Finding a target density within crystals of space group I4/m

Among 12 crystals of space group I4/m, I search for a density of 10.5 g/cm³ within 0.2 g/cm³, using HSE06 in the unnamed plane-wave code for one candidate after another.

Below, the candidates are listed with their known mean atomic mass.

```
candidate  mean atomic mass (u)
Hf5Se4                      134
CrNi4                        57
Zr5Se4                       86
Sr5TeSe4                     88
Ba4SrO5                      72
Cu4Mo                        70
Hf5S4                       113
Ca2TiPtO6                    42
Sr2TiPtO6                    51
Ba2AgSbO6                    60
Ca2LiRuO6                    28
Sr4CaO5                      47
```

Among crystals of space group I4/m, those with a higher mean atomic mass have mostly shown a higher density in earlier results. I relied on this when selecting candidates.

Starting with Ba4SrO5, I obtain a density of 5.9 g/cm³. Too low, so next comes Hf5Se4 with a higher mean atomic mass of 134 u, giving 10.5 g/cm³. It matches the target of 10.5 g/cm³, so the search ends with this crystal.